Finding the biaxial strain in the (0001) plane at which Al2In2AsP3 (R3m) reaches a target density

At which biaxial strain in the (0001) plane the density of Al2In2AsP3 (R3m) comes to 3.945 g/cm³, within 0.010 g/cm³, is settled here by calculations with PBE in VASP 6.6.1. Within this work, runs are possible at -3.6, -2.4, -1.2 and 0 % and at no other settings.

First, 0 % is tried, giving 3.871 g/cm³. It is known that stretching a crystal usually lowers its density. With the present value too low, the next run therefore uses -2.4 %, which yields 4.011 g/cm³. According to a linear estimate from the last two runs, the target lies near -1.3 %. The closest available setting, -1.2 %, gives 3.940 g/cm³. This is within the tolerance, so the search ends here.